Calculations with PET-OMat-S in UPET 0.3.1 were used to find the share of In replaced by Al at which In2AsP (Pmn2_1) has a volume per atom of 28.08 Å³, within 0.30 Å³. The accessible settings are restricted to 0, 25, 50, 75 and 100 %.

A first calculation at 75 % yielded 23.45 Å³. The result fell short of the target. A second run at 50 % was needed to see which way to move, and it gave 24.82 Å³. The last change moved toward the target but fell short. A run further on, at 0 %, gave 28.00 Å³. This lies within the tolerance of the target value. No further runs are needed.